**Solution sheet: volume per atom of crystals of space group P-6m2**

Goal: a volume per atom of 13.002 Å³, within 0.800 Å³. Candidates: 11 crystals of space group P-6m2. Method: PBEsol in VASP, one candidate per run. The mean atomic mass of each candidate is already known:

```
candidate  mean atomic mass (u)
V5MoN6                     36.2
TaRuN2                     77.5
PtIr                      193.7
CaCdAsBr                   76.8
InAlSb2                    96.3
TiZnIn2N4                  49.9
TiNb2CN2                   45.6
OsRe7                     186.7
Sr2Ag2TeC                  88.4
La2MoN2O2                  62.0
InCo4Bi                    93.3
```

Earlier results for crystals of space group P-6m2 help here. In these, the volume per atom is mostly larger when the mean atomic mass is higher.

1. La2MoN2O2 is calculated first. Its volume per atom is 14.805 Å³.
2. The value is too high. A lower mean atomic mass should help, so we try TiZnIn2N4 (49.9 u). It gives 13.145 Å³.

The result meets 13.002 Å³. This is the crystal we sought, found after two runs.